**Finding a wanted effective hole mass among crystals that contain strontium**

I sought, among 11 crystals that contain strontium, a crystal with an effective hole mass of 1.076 mₑ within 0.070 mₑ. The effective hole mass was computed with LDA in GPAW 26.7.0, one candidate at a time. The geometries come from an earlier relaxation with PBEsol.

From earlier calculations, the band gap of each candidate is already known. I list these values in the following table.

| candidate | structure | band gap (eV) |
|---|---|---|
| BaSrZr2O6 | Fm-3m | 3.181 |
| Sr2TiO4 | I4/mmm | 1.966 |
| Sr5As3H | P6_3/mcm | 0.567 |
| Sr2TiPbO6 | P4mm | 0.777 |
| SrMgF4 | P4/mmm | 5.536 |
| BaSrNiMoO6 | F-43m | 0.395 |
| SrSe | rock salt | 2.022 |
| SrGa2O4 | Cc | 2.948 |
| SrHF | half-Heusler | 4.215 |
| Sr2MgZnF8 | P4/mmm | 4.204 |
| BaSr2Ti3O9 | P-3m1 | 1.777 |

My choice is guided by earlier results for crystals that contain strontium, in which those with a larger band gap mostly also show a larger effective hole mass.

The search starts with BaSrZr2O6. Its effective hole mass is 1.210 mₑ. The result is above the target. Moving to a smaller band gap, I took SrGa2O4, at 2.948 eV, which gives 1.374 mₑ. Contrary to expectation, SrGa2O4 moves the result away from the target. The band gap is thus only a partial guide, but I keep to the search. Since the value exceeds the target, the next candidate should have a smaller band gap. I chose Sr2TiO4 (1.966 eV) and obtained 1.461 mₑ. The result for Sr2TiO4 moved away from the target, contrary to the rule of thumb, so the band gap is evidently not all that matters. I continue the search nonetheless. As the value is too high, I went on to BaSr2Ti3O9, whose band gap of 1.777 eV is smaller. The calculation gives 1.123 mₑ. I thus arrive at BaSr2Ti3O9, whose value of 1.123 mₑ meets the target of 1.076 mₑ.